# Finding the share of Zr replaced by Hf that gives ZrO2 (P2_1/c) a set volume per atom

The share of Zr replaced by Hf is sought at which the volume per atom of ZrO2 (P2_1/c) comes to 11.78 Å³ (tolerance 0.03 Å³). Method: SevenNet-0 in SevenNet. Only the settings 0, 25, 50, 75 and 100 % are available for runs.

At 25 %: 12.07 Å³. This is too high. To find the direction, a second run at 50 % gives 11.92 Å³.

Drawing a straight line through the last two results gives roughly 73 %. The closest setting, 75 %, yields 11.77 Å³. The target of 11.78 Å³ is met within the tolerance, and the search stops here.